# Refractive index of Rb2S (antifluorite) as a function of pressure

The aim was to find the pressure that brings the refractive index of Rb2S (antifluorite) to 1.860, within 0.004. I calculated it with PBEsol in ABINIT. I can only run the calculation at the following settings: 0, 2, 4, 6 and 8 GPa.

I started at 0 GPa, which gives 1.807. At the extreme setting used first, the result was too low. I therefore turned to the remaining side and ran 4 GPa, which gives 1.847. Drawing a straight line through the last two points puts the target at about 5.3 GPa. At 6 GPa, the closest available setting, the result is 1.869. Neither 4 GPa nor 6 GPa gives a result within the tolerance, although 1.860 lies between the two, and no setting lies between them. I report 6 GPa as the closest, at 1.869. A straight line through both results meets 1.860 at about 5.2 GPa.